## Finding the pressure that gives BeSe (NiAs type) the wanted mean nearest-neighbour distance

This part concerns BeSe (NiAs type). Using HSE06 calculations in VASP 6.6.1, I search for the pressure at which its mean nearest-neighbour distance is 2.3858 Å, give or take 0.0030 Å. I can only run calculations at the following settings: 0, 2, 4, 6 and 8 GPa.

I started at 0 GPa, which gives 2.4426 Å.

The value so far was too high. Since pressure usually brings the atoms closer together, I moved to 4 GPa, on the side this points to, and obtained 2.4117 Å.

On a linear estimate through the last two runs, the target lies at about 7.4 GPa. I used 8 GPa, the nearest available, and obtained 2.3851 Å.

Since this is within the tolerance, no further runs were needed.